For Li2TaNbO6 (P4/m), we search for the pressure that gives a volume per atom of 11.3 Å³ within 0.1 Å³. The calculations use MACE-MPA-0 in MACE. Calculations are possible at 0, 5, 10 and 20 GPa and at no intermediate or further settings.

At 0 GPa, the first run yields 11.7 Å³. The current result is too high. It is known that pressure lowers the volume per atom. The search accordingly steps to 5 GPa, where the value becomes 11.3 Å³. This is close enough to the target of 11.3 Å³, which ends the search after two runs.